Among 12 crystals that contain nitrogen, we seek one whose static permittivity equals 6.3 within 0.2, evaluating the candidates one after another with PBE in VASP 6.6.1.

Earlier calculations provide the band gap for every candidate, as summarised below.

```
candidate    structure  band gap (eV)
Li4HN           I4_1/a           1.98
ZnSiN2          P2_1/c           2.99
BC2N              Pmm2           1.68
MgSc2N2F2        F-43m           2.16
ScNbN2O           Cmmm           1.19
Al2GaInN4        P-42m           1.77
AlN           wurtzite           4.03
GaAlN2              Pm           2.74
Si2N2O          Cmc2_1           4.92
HfSiN2O           P2_1           3.63
NaLi2C3N3O3         Cm           4.66
Si3N4            Fd-3m           3.33
```

Among crystals that contain nitrogen, a larger band gap has mostly gone with a lower static permittivity in earlier results, which helped direct the search.

1. The first candidate is HfSiN2O, whose static permittivity comes out as 7.4.
2. To bring the result down, we choose a crystal with a larger band gap, NaLi2C3N3O3 at 4.66 eV, which gives 7.9.
3. The result for NaLi2C3N3O3 runs against the rule of thumb and away from the target, indicating that the band gap does not fully determine it. The search proceeds. With the result too high, the search moves to Si2N2O, whose band gap of 4.92 eV is larger, and obtains 6.2.

This is the crystal that was sought, and the search ends here.